Using PBE+D3(BJ) in VASP, we looked for the biaxial strain in the (0001) plane at which the volume per atom of NbWMo2Se8 (P3m1) equals 19.17 Å³ to within 0.05 Å³. The calculations can only be carried out at -3, -2, -1 and 0 %, so the answer has to come from among these settings.

A first run at 0 % comes out at 20.09 Å³.

Our current value is too high. Physics points the way here: stretching a crystal usually gives it more volume. Following that, we moved to -2 % and obtained 19.45 Å³.

The linear estimate from the last two runs is about -2.9 %. The closest setting we can use is -3 %, which yields 19.14 Å³.

This meets the tolerance, and the search is finished.